The aim is to find the biaxial strain in the (001) plane at which PbS (rock salt) attains a density of 6.98 g/cm³ (tolerance 0.02 g/cm³). Calculations with PBE in GPAW are used to answer this. Only the settings 0, +1, +2 and +3 % are accessible to the calculations.

The run at +1 % returns 7.23 g/cm³. At this stage the result is too high. It is known that stretching a crystal usually lowers its density. The search therefore moves to +2 %, where the value is 7.11 g/cm³. The straight line through the previous two results meets the target at about +3.1 %. Taking the nearest available setting, +3 %, the value obtained is 6.99 g/cm³. The value is sufficiently close to the target of 6.98 g/cm³, and the search is complete after three runs.

All runs are summarised in the following table in chronological order.

```
strain (%)  density (g/cm³)
1                      7.23
2                      7.11
3                      6.99
```